Task: find which of 11 single layers has an ionisation energy of 4.46 eV, within 0.10 eV. Ionisation energy calculated one candidate at a time with LDA in SIESTA.

Earlier calculations give the following band gap for the candidates.

| candidate | band gap (eV) |
|---|---|
| SnPb2O3 | 2.35 |
| In3Se2S | 1.83 |
| CaH2O2 | 4.22 |
| TlF | 3.46 |
| Ga2SeS | 2.40 |
| In4Te2SeS | 1.50 |
| MgI2 | 3.55 |
| CdF2 | 3.85 |
| CdCl2 | 4.22 |
| AgBiCl2O | 0.52 |
| PbBrF | 2.85 |

For single layers, earlier results give a trend: where the band gap is larger, the ionisation energy is mostly higher. The choice of candidates follows this.

Start with In3Se2S: 6.23 eV. Above target, so smaller band gap next: AgBiCl2O, band gap 0.52 eV, gives 4.38 eV. Accepted as the crystal looked for. Total: two runs.